# Choosing from crystals of space group P2_1 by formation energy

To find which of 10 crystals of space group P2_1 comes within 0.10 eV/atom of a formation energy of -2.72 eV/atom, I ran PBE in GPAW for one candidate at a time.

For every candidate, the mean atomic mass is known in advance:

| candidate | mean atomic mass (u) |
|---|---|
| LuVO4 | 48.3 |
| ZnTl2ICl3 | 101.1 |
| ZnTl2I2Cl2 | 114.1 |
| TiSiO4 | 23.3 |
| SiO2 | 20.0 |
| MnPtSiGe | 87.7 |
| HfSi2SnO8 | 40.1 |
| NiPdSi2 | 55.3 |
| CsAsH2O4 | 34.2 |
| MnAlFeSb | 64.9 |

For crystals of space group P2_1, earlier results show a higher formation energy mostly in those with a higher mean atomic mass. The search follows this. The first candidate is HfSi2SnO8, with a formation energy of -2.47 eV/atom. The result is above the target, so I took CsAsH2O4, with a lower mean atomic mass of 34.2 u. It gives -1.34 eV/atom. Against the rule of thumb, CsAsH2O4 moved the value away from the target. The mean atomic mass evidently does not decide alone. I continued from there. Since the value is too high, the next choice is SiO2, whose mean atomic mass is lower at 20.0 u. The result is -2.69 eV/atom. This is the crystal in question. The search is finished after three runs.